**The longitudinal speed of sound of crystals of three elements: selection of a crystal with the wanted value**

Among 12 crystals of three elements, one with a longitudinal speed of sound of 9.337 km/s within 0.200 km/s is searched for. Each candidate is calculated in turn with PBE using CP2K 2026.2. Earlier calculations give the following values of mean nearest-neighbour distance for the candidates.

| candidate | mean nearest-neighbour distance (Å) |
|---|---|
| Si2N2O (Cmc2_1) | 1.67 |
| Y2Te2O (P-6m2) | 2.74 |
| K2WCl6 (Fm-3m) | 2.64 |
| KLuF4 (R-3m) | 2.29 |
| Pb3SeS2 (P-3m1) | 3.03 |
| Ge4TeS3 (Pm-3m) | 2.82 |
| SrPbO3 (cubic perovskite) | 2.33 |
| YPdBi (half-Heusler) | 2.93 |
| CoNiSi (half-Heusler) | 2.33 |
| Ca3PN (Pm-3m) | 2.56 |
| ZrHfC2 (P4/mmm) | 2.34 |
| Cd3Hg2Te5 (R3m) | 2.88 |

The choice is guided by a trend seen in earlier results for crystals of three elements: as the mean nearest-neighbour distance rises, the longitudinal speed of sound mostly falls. The search starts with SrPbO3, for which 5.040 km/s is obtained. This is too low, so a crystal with a smaller mean nearest-neighbour distance is taken next: Si2N2O, with 1.67 Å. It gives 9.313 km/s. With two runs made in total, this crystal is identified as the one sought.